Searching crystals of space group P-4m2 for a wanted maximum atomic spin moment

Suppose we want a crystal with a maximum atomic spin moment of 3.843 μB, give or take 0.100 μB, among 14 crystals of space group P-4m2. We calculate the maximum atomic spin moment of the candidates one by one with PBE, using VASP. The following table gives, for each candidate, the mean nearest-neighbour distance found in earlier calculations.

```
candidate   mean nearest-neighbour distance (Å)
FeNi3Pt4                                   2.60
LaGdPt2Bi2                                 2.97
Mn3SnN                                     2.12
Hf2TiTaO8                                  2.02
Mn3Fe3Pt2                                  2.64
MnFeNi3Pd3                                 2.62
Na2MnZnBi2                                 3.01
La2FeMoPb2                                 2.96
CdCoTe2                                    2.64
Li2TiCoAs2                                 2.56
HfTi2TaO8                                  1.98
CdFeTe2                                    2.68
TiNb3Co8                                   2.49
Mn3NiN                                     2.05
```

Earlier results for crystals of space group P-4m2 show that those with a larger mean nearest-neighbour distance mostly have a larger maximum atomic spin moment. We used this to guide our choice of candidates.

1. The calculation for Mn3SnN, the first candidate, gives 2.293 μB.
2. This is too low, so we next take a crystal with a larger mean nearest-neighbour distance: Li2TiCoAs2, whose mean nearest-neighbour distance is 2.56 Å. It gives 0.873 μB.
3. Against the rule of thumb, Li2TiCoAs2 takes us further from the target. The mean nearest-neighbour distance is clearly not the whole story, but the search goes on. We need to bring the value up, so the next crystal should have a larger mean nearest-neighbour distance. We pick Na2MnZnBi2 (3.01 Å) and get 3.898 μB.

That matches the target of 3.843 μB, and so this crystal is the one sought. The search took three runs in total.